This section describes a search among 9 films that contain zinc for a minimum direct gap of 1.23 eV, allowing 0.07 eV. Candidates are calculated one at a time with PBE in CP2K 2026.2. We begin from the mean nearest-neighbour distance of the candidates, taken from earlier calculations and given in the table that follows.

```
candidate        crystal structure                     film  mean nearest-neighbour distance (Å)
ZnHgS2(11-20)                 P3m1                    3.9 Å                               2.3329
BaZn2As2(101)                    –  12 Å, As at the surface                               2.6942
HgZnTe2(11-20)                P3m1                    9.0 Å                               2.6976
ZnO(10-10)                wurtzite                    5.7 Å                               1.9015
ZnCdTeSe(11-20)                R3m                    4.3 Å                               2.5208
CdZnS2(11-20)                  R3m                    8.0 Å                               2.3664
ZnSe(110)              zinc blende                    4.1 Å                               2.4030
ZnSnAsP(010)                    Cc                   12.3 Å                               2.4568
Sr2ZnWO6(010)               P2_1/c                   11.2 Å                               2.0071
```

The search is guided by a trend seen in earlier results for films that contain zinc, namely that those with a larger mean nearest-neighbour distance mostly have a smaller minimum direct gap. For ZnSe(110), the first candidate, the calculation yields 2.42 eV. We are above the target, so a crystal with a larger mean nearest-neighbour distance comes next. For HgZnTe2(11-20), with 2.6976 Å, the value is 1.20 eV. This crystal therefore meets the target of 1.23 eV within the tolerance, and the search ends after two runs.